**Crystals that contain silicon screened by density**

Target: a density of 6.61 g/cm³ ± 0.20 g/cm³. Candidates: 14 crystals that contain silicon. Method: optB88-vdW, VASP, one candidate per run. Already available for all candidates is the mean atomic mass, tabulated below.

```
candidate      structure  mean atomic mass (u)
MgCu2SiSe2S2        Fmm2                 50.19
Co2NiRuSi8            Cm                 41.86
TiSi                Cmmm                 37.98
MgSiP2             I-42d                 28.58
TiNbSi2          Heusler                 49.24
BaAlSiH             P3m1                 48.35
NiPd2Si6            Immm                 48.89
V2NiSi6             Immm                 36.57
NbSi                Cmmm                 60.50
Ni3Si         Cu3Au type                 51.04
SiSn3              P-4m2                 96.05
Cr3Si              Pm-3n                 46.02
NbSi2C3             P3m1                 30.85
SiS2                Ibam                 30.74
```

Earlier work on crystals that contain silicon shows that a higher mean atomic mass is mostly found together with a higher density, and this is used to direct the search.

1. Ni3Si is calculated first, giving a density of 7.85 g/cm³.
2. Too high. Moving to a lower mean atomic mass, the search takes TiSi, whose mean atomic mass is 37.98 u, and obtains 4.29 g/cm³.
3. On a linear estimate the target corresponds to a mean atomic mass of about 46.49 u. Among those left, Cr3Si lies closest with 46.02 u. Its result is 6.69 g/cm³.

This is the crystal that was sought, and the search ends.